# Finding a target longitudinal speed of sound among crystals that contain aluminium

Using SIESTA with PBEsol+D3(BJ), candidates from 11 crystals that contain aluminium are calculated one by one until one has a longitudinal speed of sound of 10.66 km/s within 0.10 km/s. Known values of the mean nearest-neighbour distance, from earlier calculations, for each candidate:

```
candidate    structure  mean nearest-neighbour distance (Å)
AlSb       zinc blende                                2.653
AlHgAsSe           R3m                                2.461
AlInP2            P3m1                                2.405
Al3P2N            P3m1                                2.127
LuAl3O6             R3                                1.897
ZnAlAsSe           R3m                                2.422
Al2O3             R-3c                                1.857
AlGaPN             R3m                                2.058
Al5As2P3         I-4m2                                2.390
Al3As2P           Imm2                                2.392
AlInO3             R3c                                1.933
```

Earlier results for crystals that contain aluminium show that those with a larger mean nearest-neighbour distance mostly have a lower longitudinal speed of sound. This guides the choice.

A first calculation, for AlGaPN, returns 6.95 km/s.

With the value too low, Al2O3 is tried next for its smaller mean nearest-neighbour distance of 1.857 Å. Result: 10.68 km/s.

This is the crystal that was looked for. It meets 10.66 km/s, and the search needed two runs.